## Finding a crystal with a chosen formation energy among crystals that contain zinc

Our task is to find, among 11 crystals that contain zinc, a crystal whose formation energy is -1.56 eV/atom, within 0.07 eV/atom. We use PBE in Quantum ESPRESSO 7.5 and calculate one candidate after another.

From earlier calculations we already know the volume per atom of each candidate. Here they are:

| candidate | structure | volume per atom (Å³) |
|---|---|---|
| LiZnP | half-Heusler | 15.807 |
| TiZnO3 | R-3 | 10.650 |
| Zn4SiSnO8 | F-43m | 11.074 |
| ZnPbAsP | R3m | 26.206 |
| MgZn2CdO4 | Cm | 13.373 |
| MgZn2Cd3O6 | P3m1 | 14.563 |
| ZnGe2O5 | Cmcm | 11.164 |
| Zn5Te3Se2 | I-4m2 | 27.043 |
| Zn4CdTe5 | I-4m2 | 30.758 |
| Na4MgZnSi2O8 | P1 | 13.074 |
| ZnS | P3m1 | 20.258 |

Earlier results for crystals that contain zinc show that those with a larger volume per atom mostly have a higher formation energy. We use this to guide our choice.

The first candidate is ZnPbAsP, which gives 0.02 eV/atom. That is too high, so next we try a crystal with a smaller volume per atom: ZnGe2O5, whose volume per atom is 11.164 Å³. It gives -1.48 eV/atom. Since the result is too high, the next candidate should have a smaller volume per atom. We take TiZnO3 (10.650 Å³) and get -2.37 eV/atom. The value is below the target. We move to a larger volume per atom and pick Zn4SiSnO8, with 11.074 Å³, which gives -1.61 eV/atom. This crystal matches the target of -1.56 eV/atom, so we are done after four runs.